The mean nearest-neighbour distance of ZnSe (zinc blende) should come to 2.276 Å (tolerance 0.006 Å). The share of Zn replaced by Be is varied, and each setting is calculated with PBEsol in the unnamed plane-wave code. We can set up runs at 0, 25, 50, 75 and 100 % and at no other setting.

The first setting tried is 50 %, which gives 2.293 Å. Too high so far, and one run does not show which way to go. A second run at 75 % gives 2.261 Å. Between 50 % and 75 % the result passes 2.276 Å, yet both miss the tolerance. There is no setting in between. Best available: 75 %, giving 2.261 Å. By a straight line between the two, the target would be reached at roughly 63 %.